## Finding the pressure at which Ba2TiSnO6 (P4/mmm) reaches a wanted mean nearest-neighbour distance

At which pressure does the mean nearest-neighbour distance of Ba2TiSnO6 (P4/mmm) reach 2.1598 Å, within 0.0020 Å? We answer this with PBE calculations in the unnamed plane-wave code. Runs can be performed at 0, 3, 6, 9 and 12 GPa, but not at any intermediate setting.

The first calculation, at 12 GPa, yields 2.1383 Å.
Because pressure usually brings the atoms closer together, a value that is too low points toward 6 GPa. That run gives 2.1598 Å.
This lies within the tolerance, which completes the search.